For HfC (rock salt), the question is at which biaxial strain in the (110) plane the minimum optical phonon frequency reaches 374 cm⁻¹, within 10 cm⁻¹. Calculations with MACE-MPA-0 in MACE answer it one run at a time. The calculations can only be carried out at a fixed set of settings, namely -3, -1.5, +1.5 and +3 %.

Starting at -3 %, the calculation returns 404 cm⁻¹. The first run already used a setting at one end of the available range, and its result came out too high. That leaves only settings on one side to try, so the next run uses +1.5 %. It gives 342 cm⁻¹.

A linear estimate from the last two runs puts the target near -0.8 %. The nearest setting we can use is -1.5 %, and it yields 398 cm⁻¹. No available setting hits the target. The neighbouring settings -1.5 % and +1.5 % bracket 374 cm⁻¹, yet both results miss it by more than the tolerance allows. The nearest is -1.5 %, which gives 398 cm⁻¹, and a linear estimate between them places the target at roughly -0.2 %.